Task: among 8 crystals that contain cobalt, locate one whose Young's modulus lies within 3.0 GPa of 174.8 GPa. Each candidate gets its own PET-OMat-S+D3(BJ) calculation in UPET 0.3.1. Below, the table gives each candidate with its mean nearest-neighbour distance from earlier calculations.

| candidate | structure | mean nearest-neighbour distance (Å) |
|---|---|---|
| TiCoAs | half-Heusler | 2.40 |
| ZrTiCo2As2 | P-4m2 | 2.44 |
| VCoSi | half-Heusler | 2.32 |
| TiCoBi | half-Heusler | 2.58 |
| ZrTiCo2P2 | P-4m2 | 2.37 |
| ZrTiCo2Sb2 | P-4m2 | 2.56 |
| Co2SbAsS2 | P2_1 | 2.31 |
| Co4SbAs3S4 | R3 | 2.29 |

Within crystals that contain cobalt, earlier results show that a larger mean nearest-neighbour distance mostly means a lower Young's modulus. The search relies on this rule for these crystals only.

1. We start with ZrTiCo2P2 and get 264.4 GPa.
2. Above target, so a larger mean nearest-neighbour distance is next: TiCoBi (2.58 Å) gives 169.6 GPa.
3. Linear estimate: a mean nearest-neighbour distance of about 2.57 Å. Nearest remaining candidate: ZrTiCo2Sb2 (2.56 Å). Result: 207.8 GPa.

End of search: three runs give no match. Going by the rule and the results, the wanted crystal needs a mean nearest-neighbour distance from 2.56 Å to 2.58 Å. The remaining candidates all lie outside that window, and TiCoBi comes closest with 169.6 GPa.